Tuning HfTaSe2S2 (single layer) to a target mean nearest-neighbour distance by way of the share of Se replaced by Te

Target: a mean nearest-neighbour distance of 2.5354 Å for HfTaSe2S2 (single layer), within 0.0030 Å, to be reached by adjusting the share of Se replaced by Te. Runs use PBEsol in GPAW. The settings open to us are limited to 0, 25, 50, 75 and 100 %.

At 75 % the result is 2.5691 Å. Too high. With one point the direction is unknown, so the next run is at 25 %, giving 2.5346 Å. Target reached within the tolerance after two runs, so no further runs are needed.